The strain along [11-20] under uniaxial stress at which CrCl3 (R-3) reaches a chosen mean nearest-neighbour distance

The task was to determine the strain along [11-20] under uniaxial stress that brings the mean nearest-neighbour distance of CrCl3 (R-3) to 2.335 Å within 0.001 Å. I used r2SCAN+rVV10 in the unnamed plane-wave code for this. The calculations can only be carried out at -2.25, -1.5, -0.75 and 0 %, so the answer is limited to these settings.

The first run, at -0.75 %, gave 2.342 Å.

It is known that stretching a crystal usually moves its atoms apart. As the value was too high, the next run used -2.25 %, and the result was 2.336 Å. With this result the target is met within the tolerance, after two runs.